The formation energy as a search criterion across crystals of space group I4/mmm that contain nitrogen

We search 9 crystals of space group I4/mmm that contain nitrogen for a formation energy of −1.4788 eV/atom. The tolerance is 0.0200 eV/atom. Candidates are calculated one after the other with PBE in SIESTA 5.4.2. For each candidate, the volume per atom is known from earlier calculations. The values are as follows.

```
candidate  volume per atom (Å³)
Sc4InN5                   11.90
BaN2                      18.78
Zr3Ti2N5                  11.34
Lu2InN3                   13.59
Zr2AlN3                   11.24
Zr2TiN3                   11.51
Zr2MoN3                   11.60
YSc2InN4                  12.89
Sc2InN3                   12.17
```

For crystals of space group I4/mmm that contain nitrogen, volume per atom and formation energy mostly rise together in earlier results. A larger volume per atom therefore suggests a higher formation energy. The first candidate is Zr3Ti2N5. Its formation energy comes out at −1.8970 eV/atom. Since the value is too low, we try Lu2InN3. Its volume per atom of 13.59 Å³ is larger. The result is −1.2970 eV/atom. Linear estimate: a volume per atom of about 12.91 Å³. Nearest remaining candidate: YSc2InN4, at 12.89 Å³. Result: −1.4773 eV/atom. This crystal matches the target of −1.4788 eV/atom. No further candidates are needed.